Using PBE in VASP, we look for the biaxial strain in the (100) plane that brings the mean nearest-neighbour distance of ZrNb2N3 (Immm) to 2.217 Å, with a tolerance of 0.002 Å. The available settings are limited to -2.4, -1.2, 0, +1.2 and +2.4 %.

Starting at +2.4 %, the result is 2.226 Å. Our current value is too high, and stretching a crystal usually moves its atoms apart. The search therefore moves to 0 %, which gives 2.211 Å.

A straight line through the last two runs reaches the target at about +1.0 %. The nearest setting available is +1.2 %, which gives 2.218 Å. This is close enough to the target, and no further runs are needed.

All the runs from this section are collected in the following table, in the order in which they were done.

| strain (%) | mean nearest-neighbour distance (Å) |
|---|---|
| 2.4 | 2.226 |
| 0 | 2.211 |
| 1.2 | 2.218 |